# Finding the right minimum direct gap among crystals of space group P6_3/mmc that contain oxygen

The aim here is to find, among 11 crystals of space group P6_3/mmc that contain oxygen, one with a minimum direct gap of 0.94 eV to within 0.08 eV. Each candidate is calculated in turn using PBE in VASP. The table below summarizes what earlier calculations give for the formation energy of each candidate.

```
candidate   formation energy (eV/atom)
BaZrO3                          −2.960
LaGaO3                          −2.615
Mg2In2O5                        −1.994
Zn2Ga2O5                        −1.619
Ba3Nb2PbO9                      −2.667
Mg2GaInO5                       −2.169
NaCoO2                          −1.318
BaO                             −2.548
SrTiO3                          −3.124
LaAuO2                          −2.238
GaInCd2O5                       −1.372
```

Looking at earlier results for crystals of space group P6_3/mmc that contain oxygen, a higher formation energy usually comes with a smaller minimum direct gap. The search makes use of this.

1. First up is Ba3Nb2PbO9, which gives 2.98 eV.
2. Since the result is above the target, the next candidate should have a higher formation energy. We pick NaCoO2 (−1.318 eV/atom), which gives 0.91 eV.

It therefore matches the target of 0.94 eV, and the search is complete.